At which biaxial strain in the (001) plane does the mean nearest-neighbour distance of YBiSbBrO4 (I4/mmm) come to 2.3271 Å, within 0.0010 Å? We answer this with PBEsol calculations in the unnamed plane-wave code. We can run the calculation at -0.75, 0, +0.75 and +1.5 %, and at no other setting.

We start at 0 %. The result is 2.3196 Å.

The value so far is too low. We know that stretching a crystal usually moves its atoms apart. The next setting is therefore +0.75 %. It gives 2.3273 Å.

The result is close enough to 2.3271 Å. No further run is needed.

For exactly 2.3271 Å, interpolation gives a setting of about +0.731 %.